The question here is at which share of Te replaced by Se the volume per atom of CdSn2Pb3Te6 (Cmmm) reaches 31.2 Å³, within 0.3 Å³. We answer it with PET-OMat-S calculations in UPET. Runs can be done at 0, 33.3, 50, 83.3 and 100 %, but not at any setting in between or beyond.

We start at 83.3 % and get 29.2 Å³. We are below the target, and with only one run we cannot say which way to go. Trying 33.3 % gives 31.8 Å³. From a straight line through the two latest results, the target should be reached at about 45 %. Running at 50 %, the nearest option, gives 31.0 Å³. This lies within the tolerance, and we stop here after three runs.